Zn2CdHgS4 (Pm): finding the share of S replaced by Se that gives a target lattice parameter a

We sought the share of S replaced by Se at which the lattice parameter a of Zn2CdHgS4 (Pm) reaches 7.0180 Å, within 0.0200 Å. The lattice parameter a was calculated with Stillinger-Weber in LAMMPS 22 Jul 2025. Only 0, 25, 50, 75 and 100 % are available as settings for the runs.

The first run, at 25 %, gives 6.9694 Å. The value is too low, and one run does not show which way to go. A run at 0 % gives 6.9262 Å. The linear estimate is 53 %. The nearest setting we can use is 50 %. It gives 7.0490 Å. No available setting reaches 7.0180 Å within the tolerance. The two neighbouring settings 25 % and 50 % give results on either side of it. Of these, 50 % is closer, with 7.0490 Å. Linear interpolation places the target at about 40 %.